In this part we want to find the biaxial strain in the (111) plane at which the density of BeSe (zinc blende) reaches 4.301 g/cm³, within 0.010 g/cm³. To answer this we ran calculations with HSE06 in VASP. The calculations could be done at -3, -2, -1 and 0 % only.

At -3 %, the result is 4.512 g/cm³. Our current value is too high. From physics we expect that stretching a crystal usually lowers its density. Following that, we chose -1 %, and it gave 4.365 g/cm³. Following a straight line through the two latest points, the target should be at roughly -0.1 %. At 0 %, the closest setting available, we get 4.295 g/cm³. This meets the target of 4.301 g/cm³ within the tolerance, which ends the search.